This memo records a search for the biaxial strain in the (11-20) plane at which ZnGeO3 (R-3) reaches a minimum direct gap of 3.37 eV, give or take 0.02 eV. All runs use r2SCAN+D3(BJ) in the unnamed code. Structural relaxation was done separately, with r2SCAN, before the calculations reported here. I can run the calculation at -1.5, 0, +1.5 and +3 % and at no other setting.

A first calculation at +1.5 % yields 3.16 eV. That is too low, and one run does not tell me which direction to go, so I tried −1.5 % next. It gives 3.44 eV. The target lies between the results at −1.5 % and +1.5 %, so I ran 0 % next. It gives 3.36 eV. That meets the target within tolerance. I ended the search after three runs. For exactly 3.37 eV, interpolation between the runs gives roughly −0.19 %.